# Minimum direct gap of W3MoTeS7 (single layer) versus biaxial strain in its plane: search for a target value

For W3MoTeS7 (single layer), the biaxial strain in its plane giving a minimum direct gap of 1.41 eV (within 0.02 eV) is determined by PW91 calculations in GPAW. Before the calculations, each structure was relaxed with r2SCAN. Only the settings -2.4, -1.2, 0, +1.2 and +2.4 % are accessible to the calculations.

The run at 0 % comes first and gives 1.61 eV. Too high, and the direction is not yet known. A probe at -2.4 % gives 1.72 eV. Going the other way, a run at +2.4 % yields 1.36 eV. A straight line through the two latest results meets the target near +1.7 %, so +1.2 % is run next. It gives 1.48 eV. With the target of 1.41 eV falling between the results for the neighbouring settings +1.2 % and +2.4 %, and neither within tolerance, the search ends without a match. The best available setting is +2.4 %, giving 1.36 eV. The target would be reached at about +1.9 % on a straight line between the two.